Goal: an ionisation energy of 5.52 eV, with a tolerance of 0.10 eV. Candidates: 11 films with (11-20) faces. Method: r2SCAN in the unnamed plane-wave code, one crystal per run.

For each candidate, earlier calculations have already given the band gap:

| candidate | crystal structure | film | band gap (eV) |
|---|---|---|---|
| Al4Sb3As(11-20) | R3m | 6.4 Å | 0.384 |
| InCuO2(11-20) | R-3m | 10.1 Å | 0.483 |
| InBPN(11-20) | P3m1 | 6.8 Å | 0.796 |
| SrBi2O6(11-20) | P-31m | 5.6 Å | 1.409 |
| GeSn5C4(11-20) | R3m | 3.7 Å | 0.885 |
| GaCuO2(11-20) | R-3m | 5.9 Å | 1.007 |
| ScInN2(11-20) | P3m1 | 5.3 Å | 1.193 |
| Zn5Te4Se(11-20) | R3m | 8.5 Å | 2.235 |
| RbSbF6(11-20) | R-3 | 7.7 Å | 6.426 |
| LiCuS(11-20) | P6_3/mmc | 9.7 Å | 2.532 |
| Hg5Te2S3(11-20) | R3m | 8.8 Å | 1.139 |

For films with (11-20) faces, a larger band gap has mostly come with a higher ionisation energy in earlier results, and the choice uses this.

A first run on GaCuO2(11-20) returns an ionisation energy of 4.82 eV. Below target, so SrBi2O6(11-20) is chosen for its larger band gap of 1.409 eV. It yields 7.43 eV. Joining the last two results by a straight line points to a band gap of roughly 1.115 eV. Hg5Te2S3(11-20) lies nearest with 1.139 eV and yields 5.45 eV. That matches 5.52 eV within the tolerance, so this is the crystal.